## Picking one of the crystals that contain copper by its maximum zone-centre phonon frequency without LO shift

Here is the question. Which of these 14 crystals that contain copper has a maximum zone-centre phonon frequency without LO shift of 180 cm⁻¹, within 10 cm⁻¹? We calculate the maximum zone-centre phonon frequency without LO shift one candidate at a time, with r2SCAN in the unnamed plane-wave code. The table below lists the mean nearest-neighbour distance for each candidate. These values come from earlier calculations.

| candidate | mean nearest-neighbour distance (Å) |
|---|---|
| AlCuPt (P3m1) | 2.55 |
| Al2CuAsSe2 (I-4m2) | 2.42 |
| CuMo (P4/mmm) | 2.57 |
| AlCuSe2 (P6_3/mmc) | 2.33 |
| Ga5CuSe8 (F-43m) | 2.46 |
| Cu3PS4 (Pmn2_1) | 2.16 |
| CdCu2SiSe2S2 (Fmm2) | 2.28 |
| TiCu2 (P6/mmm) | 2.47 |
| ZnCu2SnSe3S (Cm) | 2.36 |
| CuSbS2 (Pnma) | 2.33 |
| CuGeAsTe (R3m) | 2.44 |
| Ta2AlCu (P4/mmm) | 2.76 |
| GaCuO2 (P6_3/mmc) | 1.88 |
| InCuTe2 (P-4m2) | 2.65 |

Earlier results for crystals that contain copper show a trend. Those with a larger mean nearest-neighbour distance mostly have a lower maximum zone-centre phonon frequency without LO shift. We use this to guide the choice. The first candidate is TiCu2. Its maximum zone-centre phonon frequency without LO shift comes out at 244 cm⁻¹. Above target. We go to CuMo, with its larger mean nearest-neighbour distance of 2.57 Å, and get 254 cm⁻¹. The result for CuMo moved away from the target. That goes against the rule of thumb. So the mean nearest-neighbour distance is not all that matters. Since the value is too high, we pick InCuTe2, whose mean nearest-neighbour distance is larger at 2.65 Å. The calculation gives 178 cm⁻¹. That result falls inside the tolerance. The search ends here with this crystal, after three runs.